## Finding a target effective hole mass in crystals that contain tin

We search 10 crystals that contain tin for one with an effective hole mass of 0.92 mₑ, within 0.04 mₑ. Each candidate is calculated separately with LDA in VASP. The table lists the band gap of each candidate from earlier calculations.

\begin{tabular}{lr}
\hline
candidate & band gap (eV) \\
\hline
Si2SnPbO8 (Pmmm) & 1.05 \\
Hf2SnPbO6 (Amm2) & 2.22 \\
BaSrHfSnO6 (P4/mmm) & 2.29 \\
SnTeO4 (Cmmm) & 0.64 \\
Hf2GeSnO8 (Immm) & 2.07 \\
Ba3Sn2As4 (P2\_1/c) & 0.58 \\
Si3SnO8 (C2/m) & 3.59 \\
Ge2SnTe2Se (P3m1) & 0.30 \\
SrSnO3 (P4/mbm) & 1.94 \\
Hf2GeSnO8 (Pm) & 2.78 \\
\hline
\end{tabular}

Earlier results for crystals that contain tin show that a larger band gap mostly goes with a larger effective hole mass. This guides the choice.

The search begins with BaSrHfSnO6. The result is 1.33 mₑ. Since the result is too high, the next candidate has a smaller band gap: SrSnO3, at 1.94 eV, giving 0.94 mₑ. This crystal fits, and the search is done after two runs.